**The thickness of a film with (110) faces at which AlN (zinc blende) attains a given minimum direct gap**

For AlN (zinc blende), the aim is a minimum direct gap of 2.65 eV, within 0.01 eV, by adjusting the thickness of a film with (110) faces. Each run is calculated with PBE in Quantum ESPRESSO. Runs could be performed at 4.7, 6.2, 7.8 and 9.3 Å and at no other settings.

A first calculation at 4.7 Å gives 2.10 eV. The value from the first run, made at an extreme setting, lies below the target. With the search thus confined to one side, 7.8 Å follows and gives 2.67 eV.

Since the target falls between the results at 4.7 Å and 7.8 Å, the next run is at 6.2 Å, which gives 2.65 eV. This falls within the tolerance, which concludes the search.